**Finding the share of Se replaced by S that sets the lattice parameter a of InSbSe (Pm)**

The target is a lattice parameter a of 6.70 Å for InSbSe (Pm), with a tolerance of 0.02 Å. The share of Se replaced by S is varied, and each setting is calculated with r2SCAN+D3(BJ) in VASP. Only the values 0, 25, 50, 75 and 100 % can be sampled in the calculations.

The first run, at 75 %, gives 6.58 Å. The value is too low. A second run, at 100 %, is needed to see which way to go. It gives 6.50 Å. The value moved away from the target. The next run goes the other way, to 50 %. It gives 6.65 Å. From a straight line through the last two points, the target lies at about 33 %. The run at 25 % gives 6.73 Å. No setting meets the target. The settings 25 % and 50 % are neighbours, and the target of 6.70 Å lies between their results. Neither result is within the tolerance. The closest is 25 %, with 6.73 Å. A straight line between the two results reaches the target at about 34 %.